Target: a volume per atom of 13.436 Å³ ± 0.040 Å³ for PaYO4 (I4_1/amd), by adjusting the biaxial strain in the (001) plane. Calculations: r2SCAN, the unnamed code. The calculations can be run at 0, +1.5, +3 and +4.5 % and at no other settings.

At 0 %, the calculation gives 12.859 Å³. Stretching a crystal usually gives it more volume. With the value so far too low, the search continues at +1.5 %, which yields 13.149 Å³. A straight line through the last two runs reaches the target at about +3.0 %. The nearest available setting is +3 %, which gives 13.446 Å³. This matches the target of 13.436 Å³ within tolerance. The search stops after three runs.